# A target formation energy in crystals that contain niobium

Out of 13 crystals that contain niobium, we want the one with a formation energy of -1.418 eV/atom, give or take 0.030 eV/atom. Each candidate gets its own optB88-vdW run in CP2K 2026.2.

We already know the mean nearest-neighbour distance of each candidate from earlier calculations. Here they are.

| candidate | structure | mean nearest-neighbour distance (Å) |
|---|---|---|
| NbGaSe2S2 | Pm | 2.42 |
| TaNbN2 | Pmm2 | 2.23 |
| NbW3S8 | Pmm2 | 2.43 |
| TaNbWMoSe8 | Pmm2 | 2.59 |
| Hf2NbMoC4 | R3m | 2.25 |
| NbWSe3S | P3m1 | 2.55 |
| NbAlRu2 | Heusler | 2.69 |
| Ta2NbReS8 | P3m1 | 2.47 |
| NbW3Te8 | Pmm2 | 2.78 |
| TaNb2N3 | Immm | 2.18 |
| NbMo3Se3S5 | P3m1 | 2.49 |
| Nb2Pd3Se8 | Pbam | 2.52 |
| NbW3Se8 | Pmm2 | 2.57 |

Earlier results on crystals that contain niobium tell us something. Mean nearest-neighbour distances and formation energies mostly rise together there. A larger mean nearest-neighbour distance points to a higher formation energy. That guides the search. For TaNbWMoSe8, the formation energy is -0.715 eV/atom. That's our starting point. Above target. Next is TaNbN2, whose mean nearest-neighbour distance is smaller, at 2.23 Å. We get -1.416 eV/atom. So this is the crystal we were looking for.